The question: at which pressure does the lattice parameter b of AlGaInP3 (Cm) reach 3.88 Å, within 0.01 Å? Calculations with PBEsol+D3(BJ) in SIESTA 5.4.2 answer it. Only the settings 0, 1, 2 and 4 GPa are open to us.

The search starts at 0 GPa, which gives 3.94 Å. So far the value is too high. We know that pressure usually shortens the lattice parameters. The search therefore moves to 2 GPa. The result is 3.91 Å. A straight line through the last two runs reaches the target at about 4.0 GPa. The nearest available setting is 4 GPa. It gives 3.88 Å. This meets the target within the tolerance. The search took three runs.